We look for the share of Lu replaced by Sc that brings the lattice parameter a of LuIr (CsCl type) to 3.3133 Å, allowing a deviation of 0.0010 Å. Each run uses r2SCAN in VASP. Keep in mind that the crystal can be computed at 0, 6.25, 12.5 and 25 % only.

A first run is made at 6.25 %, and it gives 3.3359 Å.

The first result exceeds the target. A second point is needed to see the direction, so we calculate at 25 % and get 3.3132 Å. This meets the target of 3.3133 Å within the tolerance, and the search ends.